# Finding a suitable effective electron mass among crystals of space group R3m that contain arsenic

I wanted to find out which of 8 crystals of space group R3m that contain arsenic had an effective electron mass of 0.04 mₑ, within 0.01 mₑ. The candidates were calculated one at a time with LDA in CP2K 2026.2. The crystal structures used here had been relaxed beforehand with PBEsol.

Before the search, the minimum direct gap of each candidate was collected from earlier calculations:

```
candidate	minimum direct gap (eV)
Al3Ga2As3P2	1.090
Ga5As2P3	0.866
Al4GaAs5	1.154
Al4AsP3	2.193
Al3In2As5	0.578
Ga5As4P	0.451
Al3GaAsP3	1.575
Al4In3As4P3	0.735
```

Among crystals of space group R3m that contain arsenic, a larger minimum direct gap had mostly come with a larger effective electron mass in earlier results, so this trend was followed when picking candidates.

For the first candidate, Al4GaAs5, the effective electron mass was 0.09 mₑ. This was too high, so a crystal with a smaller minimum direct gap was chosen next: Al3Ga2As3P2, whose minimum direct gap was 1.090 eV. It gave 0.12 mₑ. The result for Al3Ga2As3P2 moved away from the target, against the rule of thumb, which showed that the minimum direct gap was not all that mattered. The search continued. Because the result was too high, the search turned to a smaller minimum direct gap. Al3In2As5, with a minimum direct gap of 0.578 eV, gave 0.05 mₑ. This matched the target of 0.04 mₑ, and the search was stopped.